Share of Na replaced by Li as a means to set the volume per atom of NaNbN2 (R-3m)

The aim here is to find the share of Na replaced by Li that gives NaNbN2 (R-3m) a volume per atom of 10.71 Å³, within 0.08 Å³. All runs use MACE-MPA-0, in MACE. The available runs are limited to 0, 25, 50, 75 and 100 %.

The first run, at 25 %, gives 12.03 Å³. This is too high. One run does not show which way to go. So a second run is made at 50 %. It gives 11.65 Å³.

The target is not yet reached, though the step went the right way. The next run at 75 % gives 11.15 Å³. A linear estimate from the last two runs puts the target near 97 %. The closest available setting is 100 %, which gives 10.70 Å³. The result is close enough to the target. The search took four runs.

Every run described so far appears in the table below, in the order in which it was done.

\begin{tabular}{lr}
\hline
share replaced (\%) & volume per atom (Å³) \\
\hline
25 & 12.03 \\
50 & 11.65 \\
75 & 11.15 \\
100 & 10.70 \\
\hline
\end{tabular}